## Tuning the density of Cs4TiSnCl12 (P4/mmm) by pressure

At which pressure does the density of Cs4TiSnCl12 (P4/mmm) reach 3.66 g/cm³, within 0.02 g/cm³? Calculations with PBEsol in VASP answer this. Values are available at 0, 0.5, 1 and 2 GPa. Other settings have no entries.

The search begins at 0.5 GPa, with a result of 3.59 g/cm³.

So far the result is too low. We know that pressure raises the density. This points to 2 GPa, which gives 3.88 g/cm³.

By a straight line through the last two points, the target lies at about 0.86 GPa. Nearest setting: 1 GPa. Result: 3.70 g/cm³.

There is no setting within the tolerance. The target, 3.66 g/cm³, lies between the results for 0.5 GPa and 1 GPa. No other setting falls between these two. Of the two, 1 GPa is closer, with 3.70 g/cm³. A linear estimate for the target is about 0.82 GPa.